This search addresses the biaxial strain in the (001) plane at which Ti2N (I4_1/amd) attains a density of 4.839 g/cm³ (tolerance 0.010 g/cm³), using SIESTA at the AM05 level. The search was confined to the discrete settings -0.75, 0, +0.75 and +1.5 %.

At +0.75 %, a value of 4.859 g/cm³ is obtained.

Because stretching a crystal usually lowers its density and the current value was too high, +1.5 % was chosen for the next run, giving 4.810 g/cm³. No setting meets the tolerance. The neighbouring settings +0.75 % and +1.5 % give results either side of the target of 4.839 g/cm³, but neither lies close enough. The nearer is +0.75 %, with 4.859 g/cm³, and a straight line between the two results reaches 4.839 g/cm³ at about +1.06 %.